Our question concerns CoPtO2 (R-3m): which pressure yields a basal-plane product of resistivity and mean free path of 13.7 ×10⁻¹⁶ Ω m² within 0.1 ×10⁻¹⁶ Ω m²? We proceed by running PBEsol calculations in Quantum ESPRESSO. Calculations are available only at 0, 1.5, 3 and 4.5 GPa, so the answer has to be one of these settings.

A first calculation at 0 GPa yields 14.0 ×10⁻¹⁶ Ω m². Starting from the end of the range gave a value that was too high. That leaves settings on one side only. With 1.5 GPa the result is 13.7 ×10⁻¹⁶ Ω m². That is close enough to 13.7 ×10⁻¹⁶ Ω m², and the search stops after two runs.